Which of these 10 crystals of space group P6/mmm reaches a Young's modulus of 199.9 GPa within 4.0 GPa? Running them in turn with PET-OMat-S in UPET 0.3.1.

Formation energy of the candidates, from earlier calculations:

\begin{tabular}{lr}
\hline
candidate & formation energy (eV/atom) \\
\hline
YbPt5 & -0.673 \\
LuCo3P2 & -0.794 \\
La2Zn3Ni4Ge3 & -0.432 \\
LiRu3Si2 & -0.105 \\
LaYRh6Sn4 & -0.605 \\
YAl3Ag2 & -0.299 \\
YRu3Sn2 & -0.109 \\
ScZn3C2 & 0.700 \\
LuCo3Ag2 & 0.089 \\
LaYCo6Sn4 & -0.145 \\
\hline
\end{tabular}

Earlier results on crystals of space group P6/mmm: as the formation energy rises, the Young's modulus mostly falls. A higher formation energy usually means a lower Young's modulus. This guides which candidate to try.

Run 1 is ScZn3C2. Its Young's modulus comes out at 53.2 GPa. This is below the target, so a crystal with a lower formation energy is next: YbPt5, with -0.673 eV/atom. It gives 199.7 GPa. The crystal we looked for is found. The search ends.